**Maximum gap near the Fermi level across point defects in crystals that contain sulfur**

This entry looks for a maximum gap near the Fermi level of 0.27 eV, to within 0.03 eV, among 8 point defects in crystals that contain sulfur, calculating one candidate at a time with N12 in VASP 6.6.1. From earlier runs, the distance to the site's neighbours of each candidate is as follows.

```json
[
  {"candidate": "ZnCd5Se2S4", "crystal structure": "Cm", "defect": "Br-doped, cell of 24 atoms", "mean distance to neighbours (Å)": 2.84},
  {"candidate": "SnS2", "crystal structure": "Fd-3m", "defect": "Te-doped, cell of 48 atoms", "mean distance to neighbours (Å)": 2.84},
  {"candidate": "Cu2GeSe2S", "crystal structure": "Cmc2_1", "defect": "P-doped, cell of 36 atoms", "mean distance to neighbours (Å)": 2.26},
  {"candidate": "AlCu2BS4", "crystal structure": "I-4", "defect": "Sn-doped, cell of 32 atoms", "mean distance to neighbours (Å)": 2.53},
  {"candidate": "Ag3PS4", "crystal structure": "Pmn2_1", "defect": "Te-doped, cell of 32 atoms", "mean distance to neighbours (Å)": 2.43},
  {"candidate": "CdS", "crystal structure": "zinc blende", "defect": "Fe-doped, cell of 32 atoms", "mean distance to neighbours (Å)": 2.31},
  {"candidate": "Cu2HgGeS4", "crystal structure": "I-42m", "defect": "In-doped, cell of 32 atoms", "mean distance to neighbours (Å)": 2.52},
  {"candidate": "CuInS2", "crystal structure": "P-4m2", "defect": "P-doped, cell of 32 atoms", "mean distance to neighbours (Å)": 2.34}
]
```

Among point defects in crystals that contain sulfur, a larger distance to the site's neighbours has mostly gone with a larger maximum gap near the Fermi level in earlier results, so the choice is made with that in mind.

Starting with Sn-doped AlCu2BS4, the result is 0.92 eV. Above target, so the next pick is P-doped Cu2GeSe2S, whose distance to the site's neighbours, 2.26 Å, is smaller. Result: 0.28 eV. Close enough to 0.27 eV. This crystal is the one, found after two runs.